The biaxial strain in the (10-10) plane at which the mean nearest-neighbour distance of AlCuO2 (P6_3/mmc) reaches 1.883 Å, within 0.002 Å, is sought. It is determined by calculations with HSE06 in the unnamed code. Only the settings -0.8, 0, +0.8 and +1.6 % can be used for runs.

The search is begun at 0 %, where 1.873 Å is found. The current value being too low, the next setting is taken on the side indicated by the fact that stretching a crystal usually moves its atoms apart. At +1.6 %, 1.894 Å is found. On a straight line through the last two results the target lies near +0.76 %. This is approximated by +0.8 %, which gives 1.883 Å. With this result inside the tolerance, the search is complete after three runs.

The runs described above are listed below in the order in which they were carried out.

| strain (%) | mean nearest-neighbour distance (Å) |
|---|---|
| 0 | 1.873 |
| 1.6 | 1.894 |
| 0.8 | 1.883 |